## WMoSe3S (P3m1): biaxial strain in the (0001) plane needed for a given density

Target: a density of 8.30 g/cm³ (within 0.02 g/cm³) for WMoSe3S (P3m1). The biaxial strain in the (0001) plane is varied and each setting is calculated with GFN1-xTB in tblite. Calculations are available only at -2.25, -1.5, -0.75 and 0 %.

At -2.25 %, the starting point, the result is 8.42 g/cm³. The current result is too high, and stretching a crystal usually lowers its density. The search therefore moves to -0.75 %. This gives 8.20 g/cm³.

A straight line through the last two runs reaches the target at about -1.43 %. The nearest available setting, -1.5 %, gives 8.31 g/cm³. This is within the tolerance of the target, and the search ends after three runs.